The Young's modulus is to be 14 GPa, within 3 GPa, for one of 14 crystals that contain arsenic. Candidates are calculated singly with SevenNet-0, using SevenNet 0.13.0. We begin with the mean nearest-neighbour distance of each candidate, known from earlier calculations.

| candidate | mean nearest-neighbour distance (Å) |
|---|---|
| Sr2Ca2As2O (Imm2) | 2.67 |
| TaNbAs2P2 (Cm) | 2.54 |
| Rb4AsF (R-3m) | 3.02 |
| ZnGeAs2 (R3m) | 2.45 |
| In5As3P2 (R3m) | 2.61 |
| MgZnSn2As4 (Ama2) | 2.54 |
| AlBAsN (P3m1) | 1.78 |
| Al5Sb2As3 (Imm2) | 2.51 |
| AlGa3InAs5 (Imm2) | 2.51 |
| Al3GaB2As6 (P31m) | 2.26 |
| GaIn4Sb3As2 (Cm) | 2.69 |
| Al2In3As2P3 (Cm) | 2.48 |
| Y4As3F3 (P2/m) | 2.38 |
| LaGdAs2O8 (I-4m2) | 1.84 |

Among crystals that contain arsenic, a larger mean nearest-neighbour distance has mostly gone with a lower Young's modulus in earlier results, and we use this to choose.

1. We begin with GaIn4Sb3As2, which gives 37 GPa.
2. The value is too high. Moving to a larger mean nearest-neighbour distance, Rb4AsF (3.02 Å) gives 14 GPa.

We have found the crystal matching 14 GPa, after two runs.